Which biaxial strain in the (100) plane gives TaNbO5 (P2/m) an in-plane stress of -3.204 GPa, within 0.300 GPa? To find out, we calculate the in-plane stress with PBEsol in VASP 6.6.1 at several settings. We can carry out runs at -1, -0.5, +0.5 and +1 % and at no other settings.

At +0.5 %, the starting point, the result is 1.626 GPa.

So far the value is too high. Physics gives a clear hint here: more stretching needs more tensile stress. Following that hint, we move to -0.5 % and obtain -1.594 GPa.

A linear estimate from the last two runs puts the target near -1.00 %. The nearest setting we can use is -1 %, and it gives -3.219 GPa.

This result lies within the tolerance, which completes the search.